The aim here is to find the pressure at which the mean nearest-neighbour distance of Sr2Zr2P3Cl3 (Amm2) equals 2.6236 Å to within 0.0020 Å. The calculations use PET-OMAD-S as implemented in UPET. Calculations are available only at 0, 0.5, 1 and 2 GPa.

A first calculation at 0 GPa yields 2.6343 Å.

It is known that pressure usually brings the atoms closer together. Given a result that is too high, the search continued with 0.5 GPa, which gave 2.6244 Å.

With this result inside the tolerance, the search is complete.